### Finding the wanted lattice parameter c among crystals of space group R3

The question is which of 10 crystals of space group R3 has a lattice parameter c of 18.24 Å, within 0.10 Å. I calculate the lattice parameter c with PBE+D3(BJ) in Quantum ESPRESSO, one candidate at a time. The table below lists the mean atomic mass of each candidate, which is already known.

| candidate | mean atomic mass (u) |
|---|---|
| CdPO3 | 38.3 |
| LaAsI6 | 121.9 |
| SbAsI6 | 119.8 |
| ZnPO3 | 28.9 |
| SnPbCl6 | 67.3 |
| SnPbI6 | 135.9 |
| Sn3Se4S2 | 81.8 |
| CdGeBr6 | 83.1 |
| CdSnBr6 | 88.8 |
| SnPbBr6 | 100.7 |

I let earlier results for crystals of space group R3 guide the choice. In those, the lattice parameter c is mostly larger where the mean atomic mass is higher.

First comes CdSnBr6. Its lattice parameter c is 18.74 Å. Since the result lies above the target, I pick SnPbCl6, whose mean atomic mass is lower at 67.3 u. It gives 16.97 Å. A straight line through the last two results puts the target at a mean atomic mass of about 82.7 u. Of the crystals left, CdGeBr6 comes nearest (83.1 u), and it gives 18.32 Å. It falls within the tolerance, so this crystal is the one, found after three runs.